### Screening crystals of space group Cmcm that contain oxygen for a target volume per atom

One candidate at a time, MACE-MPA-0 runs in MACE 0.3.16 look for a crystal among 13 crystals of space group Cmcm that contain oxygen with a volume per atom of 8.398 Å³, within 0.300 Å³. The mean atomic mass of each candidate is already known:

\begin{tabular}{lr}
\hline
candidate & mean atomic mass (u) \\
\hline
CaTi2O4 & 28.5 \\
SrLaCuO4 & 50.6 \\
Li2SeO4 & 22.4 \\
CdAgAsO4 & 51.3 \\
Ca3Sn2O7 & 39.1 \\
Al2O3 & 20.4 \\
FeSO4 & 25.3 \\
ScBiSeO2 & 73.0 \\
Na2TeO4 & 33.9 \\
MgVO3 & 24.6 \\
CoPbSO & 78.5 \\
SrPbO3 & 68.6 \\
SrBeO2 & 32.2 \\
\hline
\end{tabular}

Since a higher mean atomic mass has mostly meant a larger volume per atom for crystals of space group Cmcm that contain oxygen in earlier results, the next candidate is picked by its mean atomic mass.

The search starts with SrLaCuO4, which gives 13.459 Å³.

This is too high. The next candidate should have a lower mean atomic mass. Al2O3, at 20.4 u, gives 8.431 Å³.

With this result the search has found its crystal, after two runs.